**GaInSeS (Pm): finding the share of Ga replaced by Al that gives the wanted effective hole mass**

We calculate the effective hole mass of GaInSeS (Pm) with PBE+D3(BJ) in GPAW 26.7.0 at several values of the share of Ga replaced by Al, and stop when it reaches 0.275 mₑ within 0.004 mₑ. We restrict the search to 25, 50, 75 and 100 %, since the setup allows runs at these settings only.

We begin with a run at 50 %, which gives 0.300 mₑ. Too high so far. To learn which way to go, we add a run at 25 %, which gives 0.272 mₑ. The value is close enough to 0.275 mₑ, so no further runs follow.